Which of 15 crystals of space group P4/nmm that contain oxygen reaches a density of 8.237 g/cm³, within 0.100 g/cm³? Each candidate is calculated in turn with r2SCAN in the unnamed plane-wave code. The table gives the known mean atomic mass of each candidate.

```
candidate,mean atomic mass (u)
LaZnPO,62.82
WMoO6,46.97
MoO3,35.99
ZrSO,46.43
LaPbO,120.70
YClO,46.79
BaSrHfTiO6,54.73
BaSrTiNbO6,46.17
CuGeO2,42.04
NbPO5,29.12
YCuSO,50.13
CrWPO,70.70
KLaTiO4,41.41
SmClO,67.27
MgSnO2,43.75
```

Since earlier results for crystals of space group P4/nmm that contain oxygen mostly pair a higher mean atomic mass with a higher density, the search is steered accordingly.

Starting with NbPO5, the result is 3.983 g/cm³.

Since the result is too low, LaPbO is taken next, with its higher mean atomic mass of 120.70 u. It gives 8.262 g/cm³.

With this value inside the tolerance, the search is complete after two runs.